# Strain along [010] under uniaxial stress as a control on the mean nearest-neighbour distance of TiNbV2O8 (P2/m)

Using MACE-MPA-0 in MACE 0.3.16, we searched for the strain along [010] under uniaxial stress giving a mean nearest-neighbour distance of 1.978 Å for TiNbV2O8 (P2/m), to within 0.001 Å. The search was limited to the settings for which runs were possible, namely -2, -1, 0, +1 and +2 %.

A first run at +1 % gave 1.976 Å.

As the value was too low and the direction unclear, we made a second run at 0 %. The result was 1.981 Å.

No setting met the tolerance. The target of 1.978 Å lay between the results for 0 % and +1 %, which are neighbouring settings, but neither was close enough. The closest was +1 %, at 1.976 Å, and a straight line between the two results reached the target at about +0.6 %.